Suppose we need an effective hole mass of 2.47 mₑ, within 0.09 mₑ, and have 9 crystals that contain rubidium to choose from. Using r2SCAN+rVV10 in the unnamed code, we calculate the effective hole mass of one candidate after another.

Each candidate's band gap is known from earlier calculations and is shown below.

```
candidate             band gap (eV)
RbKAl2Cl8 (Cmmm)              4.439
RbKAl2H8 (Cmmm)               3.004
RbKAl2Br8 (Cmmm)              2.881
Rb3Cr2Cl9 (P6_3/mmc)          2.370
RbY2CuS4 (Cmcm)               1.163
RbPb2AsBr2 (P-6m2)            0.425
Rb3W2Cl9 (P6_3/mmc)           1.333
Rb4Ni3Pd3S8 (C2)              1.121
Rb3Mo2Cl9 (P6_3/mmc)          1.415
```

Among crystals that contain rubidium, a larger band gap mostly goes with a larger effective hole mass, according to earlier results. This helps us choose. First comes RbY2CuS4: 0.75 mₑ. This lies below the target. A crystal with a larger band gap comes next, namely RbKAl2Br8 (2.881 eV), and the result is 2.44 mₑ. This crystal meets the target within the tolerance, and the search ends after two runs.